Sought here is the share of As replaced by P that gives InAs (zinc blende) a Poisson's ratio of 0.388 within 0.003. The values come from GFN1-xTB in tblite. Runs are possible only at 0, 25, 50, 75 and 100 %.

The search begins at 75 %, with a result of 0.347.

One point cannot show which way raises the value, so a second run is made at 50 %: 0.361.

A straight line through the last two runs reaches the target at about 2 %. The nearest available setting, 0 %, gives 0.387.

This falls within the tolerance, so the search for 0.388 ends with three runs.